Among 12 crystals of three elements, we seek a band gap of 1.1 eV, within 0.1 eV. Each trial is one DD-PBE0 calculation in VASP 6.6.1. Structures: relaxed with r2SCAN before the calculations reported here.

The candidates, with their known mean atomic mass:

| candidate | structure | mean atomic mass (u) |
|---|---|---|
| SrHfO3 | P6_3/mmc | 62.8 |
| LaAlSe3 | R-3c | 80.6 |
| Al2GaAs3 | I-4m2 | 58.1 |
| MgZn2S3 | R3m | 41.9 |
| Zn2BeS3 | R3m | 39.3 |
| Ca2AuN | R3m | 72.8 |
| Ta3NbO10 | Cm | 56.8 |
| Al2TeSe4 | I4/m | 71.1 |
| GaAlSb2 | Pmn2_1 | 85.1 |
| GaAlP2 | Pmn2_1 | 39.7 |
| Na4Ag5P3 | P-1 | 60.4 |
| Ba2AuN | R3m | 121.4 |

Guide: in earlier results for crystals of three elements, the band gap is mostly smaller where the mean atomic mass is higher. Calculating Al2TeSe4 first yields a band gap of 2.1 eV. Since the value is too high, GaAlSb2 follows, its mean atomic mass being higher at 85.1 u. It yields 0.9 eV. The last two results, on a straight line, meet the target at a mean atomic mass of about 82.8 u. Nearest among those left: LaAlSe3, 80.6 u, giving 1.1 eV. This crystal meets the tolerance and ends the search.